Finding the biaxial strain in the (100) plane at which MnGaGe (P4/nmm) reaches a target strain normal to the plane

I looked for the biaxial strain in the (100) plane that brings the strain normal to the plane of MnGaGe (P4/nmm) to -1.082 %, within 0.100 %, using PET-OMat-S in UPET and trying one setting after another. Bear in mind that the calculations can be set up at -1, -0.5, +0.5 and +1 % and at no other settings.

To begin with I tried -0.5 %, which gave 0.581 %. The value so far was too high, and since a crystal that is stretched in a plane usually gets thinner across it, the next setting had to lie on the side that corrects this. I chose +0.5 %, which gave -0.553 %. The last two runs, joined by a straight line, point to about +0.97 %. I ran the nearest setting available, +1 %, which came out at -1.128 %. Since this lies within the tolerance, the search was complete after three runs.